Which of 10 films with (111) faces that contain iron reaches a surface energy of 2.7 J/m², within 0.1 J/m²? Candidates are calculated one after another with PET-OMat-S in UPET 0.3.1. The candidates and their mean nearest-neighbour distances, from earlier calculations:

| candidate | crystal structure | film | mean nearest-neighbour distance (Å) |
|---|---|---|---|
| FeCo3(111) | Cu3Au type | 6.0 Å | 2.4825 |
| FePd3(111) | Cu3Au type | 4.5 Å | 2.5907 |
| Fe3Pt(111) | Cu3Au type | 4.3 Å | 2.5428 |
| Fe(111) | bcc | 4.1 Å | 2.3160 |
| FeNi3(111) | Cu3Au type | 6.0 Å | 2.4716 |
| GaFe3(111) | Cu3Au type | 6.3 Å | 2.5332 |
| FePt3(111) | Cu3Au type | 8.9 Å | 2.6867 |
| Fe3Ni(111) | Cu3Au type | 6.0 Å | 2.4461 |
| Fe3Ge(111) | Cu3Au type | 6.2 Å | 2.5270 |
| Fe3Pd(111) | Cu3Au type | 6.5 Å | 2.5563 |

Earlier results for films with (111) faces that contain iron show that those with a larger mean nearest-neighbour distance mostly have a lower surface energy. This guides the choice of the next candidate.

The search starts with Fe3Ni(111): surface energy is 2.2 J/m².

Fe(111) follows, chosen for its smaller mean nearest-neighbour distance of 2.3160 Å. Result: 2.7 J/m².

With this result inside the tolerance, this crystal is the answer. The search ends.